The aim is to set the biaxial strain in the (10-10) plane so that CsAu3Se2 (P-3m1) reaches a minimum direct gap of 1.514 eV, to within 0.020 eV. Calculations with PBEsol in VASP are used for this. Calculations can be run at -2.25, -1.5, -0.75 and 0 %, and at no other setting.

We start at -1.5 %. The result is 1.621 eV.

That is too high. A second point is needed to see the trend. At -0.75 % the value is 1.736 eV.

Fit a straight line to the last two points. It meets the target at about -2.20 %. So the next run is at -2.25 %, the nearest setting, and gives 1.504 eV.

This meets the target of 1.514 eV. We stop here.

The table below lists every run described above, in the order in which they were made.

```
strain (%)  minimum direct gap (eV)
-1.5                          1.621
-0.75                         1.736
-2.25                         1.504
```